**Search over strain along [001] under uniaxial stress for a target mean nearest-neighbour distance of TiTaC2 (P2/m)**

This search looked for the strain along [001] under uniaxial stress that brought the mean nearest-neighbour distance of TiTaC2 (P2/m) to 2.164 Å, within 0.001 Å, using PET-OMAD-S calculations in UPET. Only -1.5, -0.75, 0, +0.75 and +1.5 % were available as settings for the runs.

A first run was made at 0 %, giving 2.161 Å. The last value was too low. The next setting, +1.5 %, was taken from the side indicated by the fact that stretching a crystal usually moves its atoms apart, and the run gave 2.167 Å. The straight line through the two latest points met the target at about +0.75 %. At +0.75 %, the nearest available setting, the result was 2.164 Å. That value was close enough to 2.164 Å, and the search stopped there, having taken three runs.